This section describes a search for the biaxial strain in the (001) plane at which the calculated density of Ta7NbC8 (C2/m) equals 13.568 g/cm³ within 0.040 g/cm³. All runs used PBE as implemented in the unnamed plane-wave code. Runs are available at -1, 0, +1 and +2 % and at no other settings.

A calculation at 0 % gives a value of 13.469 g/cm³.

The value obtained so far is too low. Since stretching a crystal usually lowers its density, the next run was made at -1 %, which gives 13.649 g/cm³. Settings -1 % and 0 % are adjacent among those available, and the target of 13.568 g/cm³ lies between their results, yet neither result falls within the tolerance. The closer of the two is -1 %, with 13.649 g/cm³. A linear interpolation between the two results reaches the target at about -0.6 %.